# Screening crystals that contain nickel for a target mean nearest-neighbour distance

The question is which of 13 crystals that contain nickel has a mean nearest-neighbour distance of 2.5194 Å, to within 0.0060 Å. Candidates are calculated one after the other with EAM in LAMMPS.

The following table gives the known mean atomic mass of each candidate.

| candidate | mean atomic mass (u) |
|---|---|
| Fe2NiCu (P3m1) | 58 |
| FeNi4Au2 (R-3m) | 98 |
| FeNi2Cu (R3m) | 59 |
| Co2Ni2CuPd3 (Pmm2) | 77 |
| CoNi2Pd (P-6m2) | 71 |
| Co3NiCu (R3m) | 60 |
| CoNiCu (C2/m) | 60 |
| Ni3Pt2 (C2/m) | 113 |
| NiAg3 (Cu3Au type) | 96 |
| Ni2Cu4Pt (R3m) | 81 |
| Co2Ni2PdPt3 (P4mm) | 116 |
| CoNiPd2 (R3m) | 83 |
| AlNiCuAg (F-43m) | 64 |

Earlier work on crystals that contain nickel links the mean atomic mass to the mean nearest-neighbour distance. Where the mean atomic mass is higher, the mean nearest-neighbour distance is mostly larger as well. This guides the selection.

1. The search starts with CoNiCu, which gives 2.4920 Å.
2. This result is too low. A crystal with a higher mean atomic mass is taken next. This is CoNi2Pd, with a mean atomic mass of 71 u, and it gives 2.5161 Å.

With this result the sought crystal is found. The search is complete.